The aim is the share of P replaced by As that brings the density of LiZnP (half-Heusler) to 4.40 g/cm³, within 0.05 g/cm³. Calculations with PET-OMat-S in UPET 0.3.1 answer this. Computations were restricted to 0, 25, 50, 75 and 100 %.

Starting at 25 %, the result is 3.89 g/cm³.

This is too low, and one run does not show which way to go, so a second run is made at 75 %. It gives 4.38 g/cm³. The result matches the target of 4.40 g/cm³ within tolerance, and no further runs are needed.